## Fermi velocity among crystals that contain lithium

We search 10 crystals that contain lithium for a Fermi velocity of 7.6 ×10⁵ m/s, within 0.2 ×10⁵ m/s, calculating one candidate at a time with PBEsol in CP2K 2026.2. Earlier calculations give the mean nearest-neighbour distance for every candidate, as shown in the following table.

| candidate | structure | mean nearest-neighbour distance (Å) |
|---|---|---|
| LiSb | P4/mmm | 3.11 |
| LiPd2Sn | Heusler | 2.74 |
| LiAl2Rh | Heusler | 2.60 |
| LiAu | I4_1/amd | 2.73 |
| Li2GaPd | F-43m | 2.61 |
| LiMgAuPd | F-43m | 2.73 |
| LiInSn | half-Heusler | 2.82 |
| Li2MgCd | F-43m | 2.90 |
| Li2TlCd | F-43m | 2.92 |
| LiPd2Pb | Heusler | 2.81 |

Earlier results for crystals that contain lithium show that those with a larger mean nearest-neighbour distance mostly have a higher Fermi velocity. This trend guides the choice of candidates.

The first candidate is LiAu, with a Fermi velocity of 8.0 ×10⁵ m/s.

This is too high, so a crystal with a smaller mean nearest-neighbour distance is next: Li2GaPd, with a mean nearest-neighbour distance of 2.61 Å. It gives 8.6 ×10⁵ m/s.

Contrary to the rule of thumb, Li2GaPd lies further from the target. The mean nearest-neighbour distance alone does not decide the result, and the search goes on. Being above the target, this calls for a smaller mean nearest-neighbour distance. LiAl2Rh, at 2.60 Å, gives 7.7 ×10⁵ m/s.

This crystal satisfies the tolerance and is the one looked for, and the search concludes after three runs.